## Screening crystals that contain tin for a target net spin moment per atom

This search looks among 12 crystals that contain tin for one whose net spin moment per atom is 0.8 μB within 0.1 μB, calculating candidates one by one with PBEsol in VASP. Values of the mean nearest-neighbour distance from earlier calculations are available for all candidates and appear in the table that follows.

| candidate | mean nearest-neighbour distance (Å) |
|---|---|
| TiMn2SnO6 (R3) | 1.991 |
| MnPtSn (half-Heusler) | 2.649 |
| Co2NiSn2S2 (C2/m) | 2.291 |
| Co7Au2Sn3 (P3m1) | 2.514 |
| KGdSn2O6 (P4/mmm) | 2.173 |
| CoSnO3 (R32) | 2.035 |
| MnGa2SnO6 (P-6m2) | 2.010 |
| RuSnPb2O6 (C2/m) | 2.110 |
| Mn3Fe3Sn2 (P4mm) | 2.635 |
| MnAl2FeSn2 (P-4m2) | 2.573 |
| Cr2SnPbO8 (Immm) | 1.942 |
| Ti3Fe3Sn2 (P-6m2) | 2.620 |

The choice of candidates was guided by earlier results for crystals that contain tin, in which a larger mean nearest-neighbour distance mostly came with a larger net spin moment per atom.

The search starts with Co2NiSn2S2, for which the net spin moment per atom is 0.0 μB. The value falls short of the target, so the next candidate has a larger mean nearest-neighbour distance. This is MnPtSn, with 2.649 Å, and it gives 1.2 μB. A straight line through the last two results puts the target at a mean nearest-neighbour distance of about 2.530 Å. Of the remaining candidates, Co7Au2Sn3 comes closest (2.514 Å), and it gives 0.7 μB. Its value matches the target of 0.8 μB within the tolerance, so this crystal is the one the search was looking for.